The target was a volume per atom of 12.3 Å³, within 0.2 Å³. The candidates were 13 crystals of space group P6_3/mmc that contain carbon. I calculated one at a time, with PET-OMat-S in UPET. Here are the candidates with their known mean atomic masses:

```json
[
  {"candidate": "Ta3C2", "mean atomic mass (u)": 113.4},
  {"candidate": "YIn3C3", "mean atomic mass (u)": 67.1},
  {"candidate": "ScIn3C3", "mean atomic mass (u)": 60.8},
  {"candidate": "Zr2HfC", "mean atomic mass (u)": 93.2},
  {"candidate": "TiIn3C3", "mean atomic mass (u)": 61.2},
  {"candidate": "LiC", "mean atomic mass (u)": 9.5},
  {"candidate": "Ti2GaC", "mean atomic mass (u)": 44.4},
  {"candidate": "V2AlC", "mean atomic mass (u)": 35.2},
  {"candidate": "Ti2InC", "mean atomic mass (u)": 55.6},
  {"candidate": "Cr2AlC", "mean atomic mass (u)": 35.7},
  {"candidate": "ScMoC2", "mean atomic mass (u)": 41.2},
  {"candidate": "Zr3Al3C5", "mean atomic mass (u)": 37.7},
  {"candidate": "Nb2CS", "mean atomic mass (u)": 57.5}
]
```

The choice follows a trend seen for crystals of space group P6_3/mmc that contain carbon: where the mean atomic mass is higher, the volume per atom is mostly larger too. First up was Nb2CS. The result was 14.0 Å³. The result was above the target. So I went to a lower mean atomic mass and chose Zr3Al3C5 (37.7 u). That gave 12.3 Å³. Zr3Al3C5 comes out at 12.3 Å³, which meets the target. That took two runs.